For MgAl2SiO6 (P-3m1) we seek the biaxial strain in the (0001) plane that brings its minimum direct gap to 1.2 eV, allowing a tolerance of 0.1 eV. The calculations are run with r2SCAN in VASP 6.6.1. The crystal structures had been relaxed beforehand with PBE+D3(BJ). We are restricted to the settings -3, -1.5, 0, +1.5 and +3 %, since runs are possible at these and at no others.

At -1.5 % the calculation gives 2.5 eV.

Too high so far. To learn which way the value moves, we add a run at +1.5 %, which yields 1.6 eV.

A straight line through the last two runs reaches the target at about +2.8 %. The nearest available setting is +3 %, which gives 1.2 eV.

This meets the target of 1.2 eV within the tolerance, and the search ends after three runs.

Below, the runs just described are set out in the order in which they were carried out.

```
strain (%)  minimum direct gap (eV)
-1.5                            2.5
1.5                             1.6
3                               1.2
```